The shear modulus of crystals of four elements and the search for a set value

The task: find, among 14 crystals of four elements, one with a shear modulus of 131.18 GPa, to within 7.00 GPa. Each candidate is calculated separately with PET-MAD-S 1.6 in UPET 0.3.1. We already know the mean nearest-neighbour distance of every candidate from earlier calculations. Here they are.

```
candidate            mean nearest-neighbour distance (Å)
HfNb2WN4 (Pmm2)                                     2.18
Zr3V2Ru3Si (P-6)                                    2.59
Ac4LiHgGe2 (R-3m)                                   3.36
TiNb2MoN4 (P-6m2)                                   2.16
Zr2Ti2CN3 (R-3m)                                    2.21
HfSiGe2O8 (Immm)                                    1.85
GeSnTeS (P4/mmm)                                    2.94
KLi2BN2 (I4/mmm)                                    1.86
WMoSiGe3 (Amm2)                                     2.64
Hg10TeSe8S (Cm)                                     2.67
GaB2SbAs2 (P3m1)                                    2.15
CsRbSCl6 (P4_2/mmc)                                 2.61
Mg6TeSeS4 (P3m1)                                    2.49
GaIn3SbP3 (R3m)                                     2.50
```

We use a trend from earlier results. In crystals of four elements, the shear modulus is mostly lower when the mean nearest-neighbour distance is larger. First candidate: Mg6TeSeS4. Result: 19.07 GPa. The result is below the target. Next: a crystal with a smaller mean nearest-neighbour distance, namely HfSiGe2O8 (1.85 Å). Result: 131.48 GPa. This crystal meets the target of 131.18 GPa. The search ends after two runs.